Here's a search for the biaxial strain in the (001) plane at which Zn2TeS (P-4m2) has a density of 4.84 g/cm³ (tolerance 0.01 g/cm³). All runs are Stillinger-Weber, done in LAMMPS 22 Jul 2025. We can only run at 0, +1.2, +2.4 and +3.6 %, which means the closest match among those is the best we can report.

Starting at 0 %, the result is 4.98 g/cm³. The current value is too high, and stretching a crystal usually lowers its density. That makes +1.2 % the sensible next step. It gave 4.93 g/cm³.

Drawing a straight line through the last two results puts the target at roughly +3.4 %. The closest available setting, +3.6 %, gives 4.85 g/cm³. Good enough, as it's inside the tolerance, and the search ends there.